The goal is the pressure at which Cs2PdC2 (P-3m1) has a maximum zone-centre phonon frequency without LO shift of 1821.56 cm⁻¹, to within 2.00 cm⁻¹. Runs use PBE in Quantum ESPRESSO. Runs are restricted to 0, 0.5, 1 and 2 GPa, and no other settings can be requested.

The first run, at 2 GPa, gives 1844.57 cm⁻¹.

0.5 GPa is tried next and gives 1822.11 cm⁻¹. It was the only direction left, because the first run used an extreme setting and its value was too high. This meets the target of 1821.56 cm⁻¹ within tolerance, and the search ends after two runs in total.